Dependence of the band gap of AlGaO3 (R-3) on strain along [0001] under uniaxial stress

Calculations with PBE in Quantum ESPRESSO are used to find the strain along [0001] under uniaxial stress at which AlGaO3 (R-3) has a band gap of 3.690 eV, within 0.010 eV. Runs are possible only at the following settings: -1.2, 0, +1.2 and +2.4 %.

At 0 %, a value of 3.769 eV is obtained in the first run. This is too high, and one run does not show which way to go, so a second run is made at +2.4 %. It gives 3.598 eV. A linear estimate from the last two runs places the target at about +1.1 %. The run is made at +1.2 %, the nearest available setting, and gives 3.695 eV. The tolerance is met, and the search is concluded after three runs.